The question addressed is which biaxial strain in the (100) plane brings the density of Te6H2C7 (P-1) to 4.55 g/cm³, within 0.01 g/cm³. Answers are obtained from r2SCAN+D3(BJ) calculations carried out in the unnamed plane-wave code. Within this study, a crystal can be evaluated at -1, -0.5, 0, +0.5 and +1 % only.

The initial setting is 0 %. This gives 4.52 g/cm³. The result up to this point is too low. Given that stretching a crystal usually lowers its density, the setting -0.5 % is examined next. It gives 4.55 g/cm³. This is within the tolerance around the target, and no further runs are needed. The search required two runs in total.